This search looked among 13 crystals that contain tungsten for one with a formation energy of -0.2403 eV/atom, within 0.0300 eV/atom, calculating one candidate after another with optB86b-vdW in VASP 6.6.1.

For each candidate the mean nearest-neighbour distance was known from earlier calculations, as listed in the following table.

| candidate | mean nearest-neighbour distance (Å) |
|---|---|
| AlWCN (P3m1) | 1.963 |
| Al5RhW2 (P4/mmm) | 2.700 |
| TaWMoAs3 (P3m1) | 2.569 |
| WGe2 (I4/mmm) | 2.689 |
| AlCoCuW (P4mm) | 2.472 |
| WAsBr (P-6m2) | 2.611 |
| Ta3W5 (Im-3m) | 2.780 |
| Nb2W3 (R-3m) | 2.754 |
| ReWMo2P4I4 (Pm) | 2.520 |
| TiTaAl5W (P4/mmm) | 2.766 |
| ZrW2N3 (I4/mmm) | 2.146 |
| WMo2C3 (R32) | 2.195 |
| TaW2MoS8 (Pmm2) | 2.421 |

Earlier results for crystals that contain tungsten showed that those with a larger mean nearest-neighbour distance mostly had a higher formation energy. This guided the choice of candidates.

TaWMoAs3 came first and gave a formation energy of -0.1889 eV/atom. This was too high, so a crystal with a smaller mean nearest-neighbour distance came next: ReWMo2P4I4, whose mean nearest-neighbour distance was 2.520 Å. It gave -0.0673 eV/atom. With ReWMo2P4I4, the result moved away from the target despite its mean nearest-neighbour distance. The rule of thumb did not hold here, and the search went on. Being too high, the result pointed to a smaller mean nearest-neighbour distance. AlCoCuW (2.472 Å) was calculated next and gave 0.0344 eV/atom. Against the rule of thumb, AlCoCuW took the result further from the target. The mean nearest-neighbour distance was clearly not the only factor, and the search continued. Being too high, the result pointed to a smaller mean nearest-neighbour distance. WMo2C3 (2.195 Å) was calculated next and gave -0.2320 eV/atom. This crystal met the target within the tolerance, so the search ended here.